This search looks for the biaxial strain in the (0001) plane that gives WMoS4 (P-6m2) a band gap of 0.86 eV, to within 0.01 eV. Each run is a PBE+D3(BJ) calculation in VASP 6.6.1. The possible settings are -2, -1, 0, +1 and +2 %. Values between them were not calculated.

The first run is made at 0 %. The result is 0.82 eV.

This is too low. One run does not show which way to go. A second run is made at +1 %. It gives 0.78 eV.

The last two runs define a straight line. It meets the target at about -1.0 %. The next run is at -1 %, the nearest setting. The result is 0.84 eV.

A linear estimate from the last two runs puts the target near -1.7 %. The closest setting is -2 %, which gives 0.86 eV.

This is within the tolerance, and the search ended.